**Locating the share of Pt replaced by Pd at which TiPt3Si3Ge (Pm) reaches the wanted volume per atom**

Task for TiPt3Si3Ge (Pm): tune the share of Pt replaced by Pd until the volume per atom hits 15.189 Å³, within 0.030 Å³. All runs use PBEsol in SIESTA 5.4.2. We can run the calculations only at 0, 33.3, 66.7 and 100 %.

At 0 % the calculation returns 15.518 Å³.

The value from the first run, at an end of the range, is too high. The search therefore continues on the remaining side with 33.3 %, and the result is 15.492 Å³.

The trend is right but the step too small. We push on to 100 % and obtain 15.012 Å³.

Drawing a straight line through the last two points puts the target near 75 %. At 66.7 %, the nearest option, we obtain 15.190 Å³.

The result falls within the tolerance, and the search ends.